# Search for a target formation energy among crystals that contain zinc

For 10 crystals that contain zinc, the question is which one reaches a formation energy of -0.430 eV/atom within 0.080 eV/atom. One candidate after another is calculated with WC, using SIESTA 5.4.2. Values of the mean nearest-neighbour distance, taken from earlier calculations, are shown for every candidate in the table.

| candidate | mean nearest-neighbour distance (Å) |
|---|---|
| Zn2Al3GaO8 (R-3m) | 1.936 |
| Zn4CdCuO6 (R3) | 1.978 |
| ZnCdSiO4 (Imma) | 1.897 |
| Mn3Zn4Pt (Cmmm) | 2.623 |
| NbZn3 (Cu3Au type) | 2.734 |
| ZnCd3Se2S2 (Pm) | 2.471 |
| TiZn2GeO6 (R3) | 1.903 |
| MgZn3O4 (Pm) | 1.973 |
| Zn2AlInO5 (P6_3/mmc) | 1.954 |
| Zn3SeS2 (P6_3mc) | 2.354 |

Earlier results for crystals that contain zinc show that those with a larger mean nearest-neighbour distance mostly have a higher formation energy, and this guides the choice. The search starts with TiZn2GeO6, whose formation energy is found to be -2.178 eV/atom. This is too low, so a crystal with a larger mean nearest-neighbour distance comes next: Mn3Zn4Pt, whose mean nearest-neighbour distance is 2.623 Å. It gives -0.130 eV/atom. According to a linear estimate from the last two results, the target corresponds to a mean nearest-neighbour distance of about 2.518 Å. The nearest remaining candidate is ZnCd3Se2S2, at 2.471 Å, which yields -0.610 eV/atom. The search ended without a match. Based on the results gathered and the rule that guided the search, the wanted crystal was expected to have a mean nearest-neighbour distance between 2.471 Å and 2.623 Å, yet none of the untried candidates fell within that range. The closest result was that of ZnCd3Se2S2, at -0.610 eV/atom.